# Tuning the lattice parameter c of Fe2PdRu (P4/mmm) through the pressure

The lattice parameter c of Fe2PdRu (P4/mmm) should come to 5.90 Å, within 0.01 Å. I searched for the pressure that does this, using MACE-MPA-0 in MACE. Keep in mind that the settings are limited to 0, 2, 4, 6 and 8 GPa.

I started at 6 GPa. That gave 5.87 Å. So far the value is too low. Since pressure usually shortens the lattice parameters, the next setting should be 4 GPa. It gives 5.90 Å. This lies within the tolerance of the target. The search took two runs.